Screening crystals that contain fluorine by minimum direct gap

Using PBE in GPAW 26.7.0, we calculate the minimum direct gap of 10 crystals that contain fluorine one at a time until one lies within 0.20 eV of 1.30 eV. The crystal structures were relaxed with PBEsol before these calculations.

For guidance we use the mean atomic mass, which is known for all candidates:

\begin{tabular}{lr}
\hline
candidate & mean atomic mass (u) \\
\hline
Cs2RbInF6 (Fm-3m) & 58.01 \\
ScZn2Se3F (P-6m2) & 61.66 \\
NaLiSb2F12 (R-3m) & 31.34 \\
Na4H3F (Pm-3m) & 14.25 \\
SnF2 (P4\_12\_12) & 52.24 \\
Ca2MgF6 (Immm) & 24.27 \\
Li2ZrF6 (P-31m) & 24.34 \\
LiBiF6 (R-3) & 41.24 \\
LiAsF6 (R-3) & 24.48 \\
NaLi2F3 (P2/m) & 15.64 \\
\hline
\end{tabular}

For crystals that contain fluorine, earlier results link a higher mean atomic mass to a smaller minimum direct gap in most cases. The choice of candidates follows this rule.

The first candidate is NaLiSb2F12. Its minimum direct gap comes out as 5.03 eV. We need a lower value and therefore a higher mean atomic mass. The next candidate, ScZn2Se3F (61.66 u), yields 1.27 eV. This crystal is the one that was looked for, and the search ends.